**Biaxial strain in the (001) plane as a handle on the volume per atom of TaAlO4 (Cmc2_1)**

In this exercise, the biaxial strain in the (001) plane is varied until the volume per atom of TaAlO4 (Cmc2_1) lies within 0.020 Å³ of 12.422 Å³. The volume per atom is calculated with PET-OMat-S in UPET. The settings that can be run are -1.5, -0.75, 0, +0.75 and +1.5 %, and nothing in between.

The first run, at 0 %, gives 12.246 Å³. So far the result is too low, and it is known that stretching a crystal usually gives it more volume. The search therefore continues with +0.75 % and obtains 12.323 Å³. Drawing a straight line through the last two results gives an estimate of about +1.71 %. We run at +1.5 %, the nearest available setting, and get 12.412 Å³. This result lies within the tolerance, and the search ends here.

For reference, here are the runs just described, listed in the order in which they were done.

```
strain (%),volume per atom (Å³)
0,12.246
0.75,12.323
1.5,12.412
```